We search 11 sheets that contain selenium for a minimum direct gap of 0.667 eV, within 0.040 eV, calculating one candidate at a time with PBE+D4 in VASP 6.6.1.

We already know the mean nearest-neighbour distance of each candidate from previous calculations. The values are as follows.

```
candidate,form,mean nearest-neighbour distance (Å)
Sb2Te2Se,2 layers,2.966
In2TeSe,2 layers,2.753
Bi2Se2S,single layer,2.873
Sb2TeSe2,2 layers,2.874
GaInSe3,single layer,2.502
GaInSeS,single layer,2.509
Bi2Te2Se,3 layers,3.054
InSe,single layer,2.660
BiSbSe3,"turned 180°, Se over Se",2.858
Sb2Se3,single layer,2.829
Bi2Se3,single layer,2.899
```

Earlier results on sheets that contain selenium point to a trend: where the mean nearest-neighbour distance is larger, the minimum direct gap is mostly smaller. This trend guides the choice.

1. First we calculate Sb2TeSe2, which gives a minimum direct gap of 0.464 eV.
2. Since the value lies below the target, we move to a smaller mean nearest-neighbour distance and take Sb2Se3, at 2.829 Å. It yields 0.889 eV.
3. A linear estimate from the last two results points to a mean nearest-neighbour distance of about 2.853 Å. We take BiSbSe3, at 2.858 Å the closest remaining candidate, and obtain 0.685 eV.

This crystal meets the requirement, and we end the search.